Goal: find the strain along [1-100] under uniaxial stress at which Bi2Te3 (R-3m) has a mean nearest-neighbour distance of 3.0772 Å, give or take 0.0010 Å. Method: r2SCAN+D4 in VASP 6.6.1. Calculations were possible at -3.6, -2.4, -1.2 and 0 %, and at no other settings.

Run 1 at 0 % comes out at 3.1028 Å.

Stretching a crystal usually moves its atoms apart. Given that the value is too high, -1.2 % is the sensible next setting, and it gives 3.0939 Å.

A linear estimate gives about -3.5 %. The closest available setting is -3.6 %, with 3.0778 Å.

That is within the tolerance, so the search stops here.